## Choice of a crystal with a prescribed formation energy from crystals that contain gallium

Among 11 crystals that contain gallium, one with a formation energy of -2.1125 eV/atom, within 0.0700 eV/atom, was sought by calculating candidates in sequence with Quantum ESPRESSO 7.5 and PBEsol.

The mean nearest-neighbour distance of each candidate is known from earlier calculations and is listed in the following table.

```
candidate,mean nearest-neighbour distance (Å)
Ga5InN6 (P31m),1.959
AlGaAsP (R3m),2.386
Nb6AlGa (Pm-3),2.614
La2ScGaO6 (Fm-3m),2.110
AlGaIn4N6 (P3m1),2.040
YScGaN3 (I4mm),2.128
Ga3AsP2 (I-4m2),2.375
Ga2InAs3 (Imm2),2.478
Y4Sc3GaN8 (P2/m),2.274
AlGa2InO6 (R3),1.930
Ga3InP4 (P3m1),2.377
```

The choice was guided by earlier results for crystals that contain gallium, in which a larger mean nearest-neighbour distance mostly came with a higher formation energy.

I began with Ga5InN6, which gave -0.5011 eV/atom. With the result too high, a smaller mean nearest-neighbour distance was called for, and AlGa2InO6 (1.930 Å) came next, giving -2.1178 eV/atom. That places the crystal within the tolerance, and the search among the candidates ended there.